### Finding the share of P replaced by N that gives Al4AsP3 (Amm2) a chosen lattice parameter a

Our question is at what share of P replaced by N the lattice parameter a of Al4AsP3 (Amm2) reaches 3.934 Å, allowing a tolerance of 0.030 Å. To answer it, we run calculations with PBE in GPAW. Only 0, 33.3, 66.7 and 100 % are available as settings for the runs, and any answer must be chosen from among them.

To get started, we calculate at 66.7 % and obtain 3.495 Å. This is too low, but from a single run we cannot yet tell which way to go, so we make a second run at 100 %. It gives 3.275 Å. A straight line through the last two runs reaches the target at about 0 %. The nearest setting available is 0 %, and it gives 3.936 Å. This is close enough to 3.934 Å to count as a match, so no further runs are needed. In total we made three runs.